For PtSi (Pnma), we search for the pressure that gives a volume per atom of 14.487 Å³ within 0.060 Å³. The calculations use MACE-MPA-0 in MACE. Calculations are possible at 0, 5, 10 and 20 GPa and at no intermediate or further settings.

The first run, at 0 GPa, gives 15.178 Å³. The current result is too high. It is known that pressure lowers the volume per atom. The search accordingly steps to 5 GPa, where the value becomes 14.819 Å³. The last two runs, joined by a straight line, point to about 9.6 GPa. At 10 GPa, the nearest available setting, the result is 14.516 Å³. This is close enough to the target of 14.487 Å³, which ends the search after three runs.